We search 10 crystals of space group R3m for one with a minimum direct gap of 0.613 eV within 0.100 eV, calculating the minimum direct gap with GLLB-SC in GPAW 26.7.0 for one candidate at a time. A relaxation with r2SCAN provides the crystal structures used here.

The following table gives the mean atomic mass of each candidate, available before the search.

```
candidate  mean atomic mass (u)
RbBrO3                     42.7
ZnCdTeSe                   96.1
ZrSiC2                     35.8
TiSiC2                     25.0
WSiSn2O8                   48.1
HfSiC2                     57.6
AlInP2                     50.9
MgHgTeSe                  107.9
Zn2SeS                     60.4
GaAlSb2                    85.1
```

Among crystals of space group R3m, a higher mean atomic mass mostly goes with a smaller minimum direct gap in earlier results. We use this trend to choose the next candidate.

1. A first calculation for HfSiC2 gives 2.492 eV.
2. Since the result is too high, the next candidate has a higher mean atomic mass. For GaAlSb2 (85.1 u), we obtain 0.645 eV.

The result identifies this crystal as the one sought.